At which share of Ru replaced by Co does AlRu (CsCl type) reach a lattice parameter a of 2.8244 Å, within 0.0080 Å? We answer that by running PBEsol calculations in VASP 6.6.1. Keep in mind that the choices are 0, 25, 50, 75 and 100 %. We can't do a run at any other setting.

First try: 50 %, which gives 2.9101 Å. We're over the target. To see which way things go, we try 25 %, and that gives 2.9458 Å. That step took us further off, so we switch sides and try 75 %. It gives 2.8686 Å.

The last step helped but fell short. Going on to 100 %, we get 2.8226 Å. So we're within the tolerance, and that ends the search. Interpolated between the runs, the setting for exactly 2.8244 Å would be around 99.0 %.